The aim is to find the pressure that brings the density of Ni3Ag2SbO8 (R-3m) to 7.04 g/cm³, with a tolerance of 0.02 g/cm³. Runs were done with PBEsol in VASP 6.6.1. Only a fixed set of settings can be used for the runs, namely 0, 4, 8 and 12 GPa.

At 0 GPa, a value of 6.73 g/cm³ is obtained. The value so far is too low. Since pressure raises the density, the next run uses 4 GPa, which gives 6.90 g/cm³. A linear estimate from the last two runs puts the target at about 7.3 GPa. The closest setting available, 8 GPa, was used and gives 7.05 g/cm³. The result is close enough to the target of 7.04 g/cm³, and three runs were needed in total.